Using the unnamed code with PBEsol, the workflow calculates the formation energy of 10 crystals of space group Pmmm that contain germanium one by one until it finds a value of -0.3938 eV/atom, within 0.0900 eV/atom. The table below lists the volume per atom of each candidate, as known from earlier calculations.

```json
[
  {"candidate": "Ta2SiGe", "volume per atom (Å³)": 15.920},
  {"candidate": "Ti2SiGe", "volume per atom (Å³)": 14.852},
  {"candidate": "Ca3GeSe4", "volume per atom (Å³)": 24.527},
  {"candidate": "Ti8Si7Ge", "volume per atom (Å³)": 14.290},
  {"candidate": "Ti2GeSnO8", "volume per atom (Å³)": 10.601},
  {"candidate": "Ge4Se3S", "volume per atom (Å³)": 20.898},
  {"candidate": "TiGeO4", "volume per atom (Å³)": 9.914},
  {"candidate": "Ta4Si3Ge", "volume per atom (Å³)": 15.648},
  {"candidate": "Ge2Pb2Te3Se", "volume per atom (Å³)": 28.663},
  {"candidate": "TiTaGe2", "volume per atom (Å³)": 15.849}
]
```

For crystals of space group Pmmm that contain germanium, a larger volume per atom has mostly been found together with a higher formation energy in earlier results. The search uses this to decide which candidate to calculate next.

The search starts with Ti8Si7Ge, and the calculation gives -0.6100 eV/atom. This is too low, so the next candidate should have a larger volume per atom. The choice is Ta4Si3Ge, whose volume per atom is 15.648 Å³, and it gives -0.2548 eV/atom. Drawing a straight line through the two most recent results places the target near a volume per atom of 15.117 Å³. The nearest remaining crystal is Ti2SiGe, at 14.852 Å³, which yields -0.5682 eV/atom. With the results in hand, the search comes to an end without a crystal that fits. Both the guiding rule and the values so far indicate a volume per atom between 14.852 Å³ and 15.648 Å³ for the wanted crystal, but the untried candidates all fall outside that range. The best approach to -0.3938 eV/atom was Ta4Si3Ge's, at -0.2548 eV/atom.